## Tuning the mean nearest-neighbour distance of TiS2 (Fd-3m) by strain along [001] under uniaxial stress

The question is which strain along [001] under uniaxial stress brings the mean nearest-neighbour distance of TiS2 (Fd-3m) to 2.4142 Å, within 0.0008 Å. It is answered with r2SCAN-L in VASP. The data set covers -2.4, -1.6, -0.8 and 0 % and no other settings.

The first run, at 0 %, gives 2.4240 Å.

The value so far is too high. Since stretching a crystal usually moves its atoms apart, the next run uses −0.8 %. It gives 2.4189 Å.

A straight line through the last two runs reaches the target at about −1.54 %. The nearest available setting is −1.6 %. It gives 2.4138 Å.

The result is within the tolerance, so no further run is needed.